# Which of the crystals that contain titanium has the desired longitudinal speed of sound?

Which of 11 crystals that contain titanium has a longitudinal speed of sound of 5.923 km/s, within 0.200 km/s? The longitudinal speed of sound is calculated with PBEsol in VASP, one candidate at a time. For each candidate, the volume per atom is already known from previous calculations:

| candidate | volume per atom (Å³) |
|---|---|
| Ti3AlN4 (P3m1) | 11.552 |
| Hf3TiNi4Si4 (P-43m) | 15.217 |
| Ti3AuC (Pm-3m) | 14.133 |
| Ti3AlCu2 (P4/mmm) | 14.425 |
| Ti3VN4 (Pm-3m) | 9.104 |
| HfTi3B8 (P6/mmm) | 8.760 |
| TiNiSi4 (P4/mmm) | 14.434 |
| TiPbBi2O6 (R3) | 14.893 |
| Sr2HfTiO6 (P4/mmm) | 12.784 |
| TiIr2W (P4/mmm) | 14.706 |
| TiV2N3 (I4/mmm) | 8.761 |

For crystals that contain titanium, earlier work suggests a general tendency: where the volume per atom is larger, the longitudinal speed of sound is mostly lower. The search makes use of this. Calculated first, TiV2N3 has a longitudinal speed of sound of 9.462 km/s. Since the value is too high, the next candidate should have a larger volume per atom. Ti3AuC, with 14.133 Å³, gives 6.438 km/s. A linear estimate from the last two results gives a volume per atom of about 15.048 Å³. TiPbBi2O6 is nearest among those left. Its volume per atom is 14.893 Å³, and it gives 3.570 km/s. The target should lie near a volume per atom of 14.269 Å³, by a straight line through the last two results. Ti3AlCu2 has 14.425 Å³, the nearest value left. The calculation gives 6.001 km/s. That matches the target of 5.923 km/s, so this crystal is the one being looked for.